We search 12 gold-doped crystals for a substitution energy of 1.8 eV. The tolerance is 0.1 eV. Candidates are calculated one after the other with PET-OMAD-S in UPET. For each candidate, the distance to the site's neighbours is known from earlier calculations. The values are as follows.

```
candidate   crystal structure                      defect  mean distance to neighbours (Å)
Ag2SiTe3               Cmc2_1  Au-doped, cell of 36 atoms                            2.718
Cu2HgSnS4               I-42m  Au-doped, cell of 32 atoms                            2.451
NiPdSi2                P2_1/m  Au-doped, cell of 32 atoms                            2.645
In2Pt            antifluorite  Au-doped, cell of 24 atoms                            2.819
Cu2ZnSnS4                 I-4  Au-doped, cell of 32 atoms                            2.428
Ti3Pd5                 P4/mmm  Au-doped, cell of 32 atoms                            2.752
SrZnPdSi2               I-4m2  Au-doped, cell of 25 atoms                            2.506
ZnCu2SiTe4              I-42m  Au-doped, cell of 32 atoms                            2.694
ZnTe                 wurtzite  Au-doped, cell of 36 atoms                            2.685
PdPtSi           half-Heusler  Au-doped, cell of 24 atoms                            2.502
PtSb                NiAs type  Au-doped, cell of 32 atoms                            2.812
Mg2Cd3Ag3               P-6m2  Au-doped, cell of 24 atoms                            2.924
```

This trend holds for gold-doped crystals in earlier results: a larger distance to the site's neighbours mostly means a lower substitution energy. It guides the next choice.

We start with Au-doped Ti3Pd5. It gives 0.1 eV. Since this is too low, a crystal with a smaller distance to the site's neighbours is taken next: Au-doped Cu2ZnSnS4, with a distance to the site's neighbours of 2.428 Å, which gives 1.9 eV. This crystal is the one sought, and the search stops.